Sought is a crystal among 9 films that contain nitrogen whose maximum atomic spin moment is 2.693 μB (within 0.070 μB). Candidates are calculated one after the other with LDA, using SIESTA. The calculations were done on structures that had previously been relaxed with PBEsol. Values of density of states near the Fermi level, known for each candidate from previous calculations, are summarised in the following table.

| candidate | crystal structure | film | DOS within 0.2 eV of the Fermi level (states/eV per atom) |
|---|---|---|---|
| Ti2CrN3(10-10) | P-3m1 | 10.3 Å | 0.463 |
| HfTiCrN3(110) | I4mm | 6.5 Å | 0.284 |
| Na2MnN2(11-20) | P-3m1 | 8.9 Å | 0.337 |
| CrN(11-20) | P6_3/mmc | 6.6 Å | 0.855 |
| Zr2VN3(010) | Immm | 4.5 Å | 0.656 |
| TiCrN2(110) | P4/mmm | 8.3 Å | 0.557 |
| NbVN2(11-20) | P-6m2 | 8.5 Å | 0.516 |
| TaCrN2(010) | Cm | 6.2 Å | 0.580 |
| HfVN2(11-20) | P-6m2 | 8.9 Å | 0.643 |

For films that contain nitrogen, earlier results indicate that the maximum atomic spin moment is mostly smaller when the density of states near the Fermi level is higher. This trend was applied when selecting candidates.

For TiCrN2(110), the first candidate, a maximum atomic spin moment of 2.429 μB is calculated. Too low a value is found, so the search moves to a lower density of states near the Fermi level. For NbVN2(11-20), with 0.516 states/eV per atom, 0.781 μB is obtained. Against the rule of thumb, NbVN2(11-20) led further from the target, which shows that more than the density of states near the Fermi level matters. The search is continued nonetheless. With the result below the target, HfTiCrN3(110) is calculated next, as its density of states near the Fermi level of 0.284 states/eV per atom is lower. This yields 2.705 μB. The target of 2.693 μB is met within the tolerance, so this crystal is the one that was looked for.